# SrNi2As2 (I4/mmm): setting the lattice parameter b by share of Ni replaced by Cu

At which share of Ni replaced by Cu does the lattice parameter b of SrNi2As2 (I4/mmm) reach 5.956 Å, within 0.003 Å? Calculations with PBE in VASP answer this. At settings other than 0, 25, 50, 75 and 100 %, no runs can be done.

First run: 0 %, giving 5.891 Å. Too low: that was the outcome of the first run, made at the end of the available range. With the search now confined to one side, 50 % is tried next and gives 5.927 Å. Following a straight line through the last two runs leads to about 90 %. At 100 %, nearest to that, the result is 5.956 Å. The target of 5.956 Å is met within the tolerance, and the search is complete after three runs.